Among 12 crystals of space group P3m1 that contain phosphorus, one is sought whose c-axis lattice thermal conductivity at 300 K is 8.5 W/(m K) within 0.3 W/(m K). Calculations with PBEsol in the unnamed plane-wave code are run on one candidate after another. For reference, the table below gives the Debye temperature of the candidates, taken from earlier calculations.

| candidate | elastic Debye temperature (K) |
|---|---|
| AlGa5As2P4 | 395 |
| Ga6SbP5 | 365 |
| Ga3SbAsP | 317 |
| Al6Sb2AsP3 | 385 |
| In6Sb2AsP3 | 232 |
| Al2In4As5P | 278 |
| Ga2In4As3P3 | 285 |
| Al6SbAs3P2 | 386 |
| AlIn5As3P3 | 283 |
| In3SbAsP | 229 |
| In6SbAs4P | 230 |
| Al2Ga4Sb3P3 | 322 |

For crystals of space group P3m1 that contain phosphorus, the Debye temperature and the c-axis lattice thermal conductivity at 300 K have mostly risen together in earlier results. So we pick candidates with that in mind. Candidate one is Ga2In4As3P3, which gives 11.2 W/(m K). The result is too high. We move to In3SbAsP, whose Debye temperature is lower at 229 K, and get 8.3 W/(m K). This is the one. No further candidates are needed.